# The maximum zone-centre phonon frequency without LO shift of YSe (rock salt) as a function of biaxial strain in the (001) plane: locating a target value

The aim here is to find the biaxial strain in the (001) plane at which the maximum zone-centre phonon frequency without LO shift of YSe (rock salt) comes to 217 cm⁻¹, within 3 cm⁻¹. Each step is a PBE calculation run in VASP 6.6.1. Since calculations could be done at -3, -2, -1 and 0 % only, the question must be answered among these values.

We begin at -1 % and obtain 212 cm⁻¹. The value is below the target. With only one point we cannot tell the direction, so we try 0 % as well, which gives 200 cm⁻¹. Since the result moved away from the target, we switch to -2 % on the other side and find 225 cm⁻¹. So the search ends without a match. Between -2 % and -1 % the result passes through 217 cm⁻¹, but neither setting lands within the tolerance. The nearer is -1 % (212 cm⁻¹). Interpolating linearly, the target would be met at about -1.4 %.

All of the calculations mentioned so far appear below, listed in the order in which they were run.

| strain (%) | max. phonon at Γ, no LO shift (cm⁻¹) |
|---|---|
| -1 | 212 |
| 0 | 200 |
| -2 | 225 |